Finding the biaxial strain in the (001) plane that gives Ac2ZnSn (Heusler) a chosen strain normal to the plane

For Ac2ZnSn (Heusler), I searched for the biaxial strain in the (001) plane that gives a strain normal to the plane of 0.7 % within 0.1 %, using calculations with r2SCAN in the unnamed code. I could only run the calculations at -1, -0.5, +0.5 and +1 %.

For a starting point I chose +1 %. This gave -1.2 %. Because a crystal that is stretched in a plane usually gets thinner across it, and my value was too low, I tried +0.5 % next and obtained -0.6 %. Using the last two runs for a linear estimate, I expected the target at roughly -0.58 %. At -0.5 %, the closest setting I had, the result was 0.7 %. The result is within the tolerance, which ended the search after three runs.